# Locating a desired value of defect formation energy among aluminium vacancies

Which of 11 aluminium vacancies comes to a defect formation energy of 4.751 eV, within 0.400 eV, was determined through successive MACE-MPA-0 calculations in MACE 0.3.16, one candidate per run.

Earlier calculations give the outward shift of the neighbours for each candidate, as shown below.

```
candidate     crystal structure                                                               defect  mean outward shift of neighbours (Å)
Al2CdS4                  spinel                                         Al vacancy, cell of 27 atoms                                 0.222
Ti2Al3Co                   Pmm2                           Al vacancy (site 5 of 6), cell of 47 atoms                                −0.090
Al2AsP                      R3m                  Al vacancy (next to 1 As and 3 P), cell of 51 atoms                                −0.136
AlN                      I4/mmm  Al vacancy, −2% biaxial strain in the (001) plane, cell of 31 atoms                                 0.079
SrCaAl2O6                P4/mmm                                         Al vacancy, cell of 29 atoms                                 0.312
LaAl2BiO6                 I-42m                                         Al vacancy, cell of 39 atoms                                 0.112
BaSrAl7Ge                  P4mm                           Al vacancy (site 4 of 5), cell of 29 atoms                                −0.137
Al3As2P                   I-4m2                          Al vacancy (next to 4 As), cell of 29 atoms                                −0.305
AlGaSbAs                   Pmm2                                         Al vacancy, cell of 31 atoms                                −0.258
AlGaO3                       Cm                           Al vacancy (6-fold site), cell of 29 atoms                                 0.229
Al2In3Sb2As3                R3m                 Al vacancy (next to 3 As and 1 Sb), cell of 29 atoms                                −0.059
```

The choice was guided by earlier results for aluminium vacancies, in which a larger outward shift of the neighbours usually accompanied a higher defect formation energy.

The search begins with the Al vacancy in LaAl2BiO6, which gives 8.908 eV. As the value is above the target, the Al vacancy in Al2AsP is chosen next for its smaller outward shift of the neighbours of −0.136 Å, and it gives 3.591 eV. From the last two results, a linear estimate points to an outward shift of the neighbours of about −0.082 Å. Among the crystals not yet calculated, the Al vacancy in Ti2Al3Co lies nearest, at −0.090 Å, and gives 2.493 eV. The result for the Al vacancy in Ti2Al3Co moved away from the target, contrary to the rule of thumb, which shows that the outward shift of the neighbours is not the only factor. As the value is below the target, the Al vacancy in AlN is chosen next for its larger outward shift of the neighbours of 0.079 Å, and it gives 4.823 eV. This crystal is therefore the one that was sought, and the search ended there.